Calculations with LDA in SIESTA 5.4.2 are used to find which of 9 crystals of space group F222 reaches a formation energy of -0.134 eV/atom, within 0.020 eV/atom. We go through the candidates one by one.

Earlier calculations provide a useful starting point. The table lists the volume per atom of every candidate.

| candidate | volume per atom (Å³) |
|---|---|
| ScTaIn2As2 | 18.6 |
| TiMoSi4 | 13.3 |
| ScTaGa2As2 | 16.3 |
| TiNbSi4 | 13.9 |
| ScVAl2Sb2 | 18.4 |
| SnPb | 28.7 |
| ScTaAl2As2 | 16.4 |
| HfVAl2Sb2 | 18.1 |
| TiTaSi4 | 13.8 |

In earlier results for crystals of space group F222, crystals with a larger volume per atom mostly show a higher formation energy. The choice of candidate follows this trend. We start the search with ScTaGa2As2 and obtain -0.464 eV/atom. The result falls short of the target. So we look for a larger volume per atom and take ScTaIn2As2, with 18.6 Å³. Its result is -0.254 eV/atom. That is too low, so next we pick a crystal with a larger volume per atom: SnPb, at 28.7 Å³. It gives 0.052 eV/atom. In all, three runs were made, and none produced the crystal we were after. The rule that steered the search, read together with these results, places the wanted volume per atom between 18.6 Å³ and 28.7 Å³. No untried candidate has a value there. The closest was ScTaIn2As2, at -0.254 eV/atom.